Using r2SCAN+rVV10 in the unnamed plane-wave code, we calculate the effective electron mass of one candidate after another from 8 crystals that contain tellurium until one comes within 0.010 mₑ of 0.505 mₑ.

Earlier calculations give the minimum direct gap for every candidate, as set out in the following table.

```
candidate,structure,minimum direct gap (eV)
PbBi2Te4,R-3m,0.832
Sc3BiTe2Se4,Cm,1.148
SiSbTe3,R-3,0.722
GeSnBi4Te8,C2/m,0.755
WMo3Te8,P-6m2,1.001
Zn2TeSe,P3m1,0.998
K5AgTe3,P-62m,1.474
GeBi2Te4,R-3m,0.877
```

For crystals that contain tellurium, previous results indicate that the effective electron mass is mostly larger where the minimum direct gap is larger. The search makes use of this when choosing the next crystal.

The first candidate is GeBi2Te4, whose effective electron mass comes out as 0.157 mₑ.

Since the value falls short of the target, the next candidate should have a larger minimum direct gap. This is Sc3BiTe2Se4, at 1.148 eV, which yields 0.666 mₑ.

The last two results, taken on a straight line, point to a minimum direct gap of about 1.062 eV. We therefore take WMo3Te8, whose minimum direct gap of 1.001 eV is nearest, and obtain 0.507 mₑ.

Since this agrees with 0.505 mₑ, the crystal sought has been found, after three runs.